Which of 11 crystals that contain aluminium has a shear modulus of 23.8 GPa, within 4.0 GPa? To answer this, candidates are calculated one after another using MACE-MPA-0 in MACE. The formation energy of each candidate is known from earlier calculations and is listed below.

```
candidate          formation energy (eV/atom)
YSc2AlN4 (R3m)                        -1.6202
AlCuRh (P3m1)                         -0.2917
Al7As3P4 (R3m)                        -0.5613
Sc4Al3N7 (Immm)                       -1.5751
Al9AgIrRu (P4mm)                      -0.2607
ZnAlInO4 (Imma)                       -2.1550
GaAlAs2 (P3m1)                        -0.4202
Al3GaIn2N6 (P1)                       -0.8042
Al3InAu2 (Fmm2)                       -0.1550
YbLuAl2O6 (P-3m1)                     -3.1770
AlNiRh (P3m1)                         -0.3734
```

In earlier work on crystals that contain aluminium, those with a higher formation energy were mostly found to have a lower shear modulus. Candidates are picked with this in mind. Starting with Al7As3P4 gives a shear modulus of 39.9 GPa. The result lies above the target. The next choice, Al3InAu2, has a higher formation energy of -0.1550 eV/atom and gives 16.6 GPa. A straight line through the two most recent results gives an estimated formation energy of -0.2806 eV/atom for the target. AlCuRh, whose formation energy of -0.2917 eV/atom is the nearest available, gives 55.1 GPa. With the value above the target, a candidate with a higher formation energy is needed, and Al9AgIrRu (-0.2607 eV/atom) gives 26.1 GPa. With this the search is complete after four runs: this is the crystal required.